For C (diamond), the thickness of a hydrogen-capped film with (111) faces required to bring the minimum direct gap to 3.06 eV, within 0.02 eV, was established by a series of r2SCAN calculations with VASP 6.6.1. The crystal structures had been relaxed beforehand with PBEsol. The search is limited to the values 4.1, 8.2, 12.3 and 16.4 Å, at which calculations can be performed.

The search was started at 12.3 Å, where 3.15 eV was found. A second run at 8.2 Å was made to determine the direction, since the first value was too high. It yielded 3.26 eV. Since the previous change moved the result away from the target, the next run was made on the opposite side, at 16.4 Å, yielding 3.06 eV. This result agrees with the target within the tolerance, so that no further runs were required.